Here is a search problem. Which of these 9 crystals that contain aluminium has an effective electron mass of 0.283 mₑ to within 0.050 mₑ? We answer it with SIESTA at the PBE level, one candidate after another. All crystal structures were first relaxed with PBEsol, and the calculations were then done on those structures. Earlier calculations give the band gap for each candidate, as listed here.

```
candidate           band gap (eV)
YSc2AlN4 (I-4m2)             0.37
SrHfAl2O6 (I-42m)            3.29
Al2GaInSbAs3 (P1)            0.75
Al2InSb2As (Imm2)            0.90
InAlSb2 (F-43m)              0.67
LuYAl2O6 (R32)               5.37
SrZrAl2O6 (P4/mmm)           1.75
ScAlN2 (R3m)                 3.01
LaYAl2O6 (I-42m)             3.69
```

Among crystals that contain aluminium, a larger band gap has mostly gone with a larger effective electron mass in earlier results, which tells us where to look.

1. Starting with LuYAl2O6, we get 1.380 mₑ.
2. That's above the target. Next is SrZrAl2O6, whose band gap is smaller at 1.75 eV, and it gives 0.605 mₑ.
3. Too high a result points to a smaller band gap, and Al2InSb2As, at 0.90 eV, is calculated next, yielding 0.068 mₑ.

At this point the exercise has a clear outcome. Following the rule, the wanted crystal should have a band gap from 0.90 eV to 1.75 eV, but no untried candidate lies in that interval. Of the crystals we did compute, Al2InSb2As came nearest, with 0.068 mₑ. In all, the search took three runs.